The target is a volume per atom of 22.821 Å³ for CeSi (Pnma), with a tolerance of 0.010 Å³. Runs with CHGNet 0.3.0 in the chgnet package are made at different values of the strain along [010] under uniaxial stress until it is met. No settings other than -3, -2, -1 and 0 % can be run.

The search begins at 0 %, which yields 22.934 Å³. The value so far is too high. It is known that stretching a crystal usually gives it more volume. The next run therefore uses -2 %, which gives 22.794 Å³. Since the target falls between the values at -2 % and 0 %, the next setting is -1 %. The result is 22.869 Å³. A linear interpolation between the results for -2 % and -1 % reaches the target of 22.821 Å³ at about -1.6 %. That point lies between two available settings. Neither of them meets the tolerance. The closest result is 22.794 Å³, for -2 %.